The goal is a mean nearest-neighbour distance of 1.935 Å for Ti3WO8 (P2/m), with a tolerance of 0.001 Å, and the setting we vary is the pressure. Each run is a PBEsol calculation in SIESTA 5.4.2. The set of possible runs is limited to 0, 2.5, 5 and 7.5 GPa.

So first we try 0 GPa. That gives 1.941 Å. The current value is too high. It is known that pressure usually brings the atoms closer together. Following that, the next setting is 2.5 GPa, with a result of 1.935 Å. So the result falls within the tolerance, and the search is finished after two runs.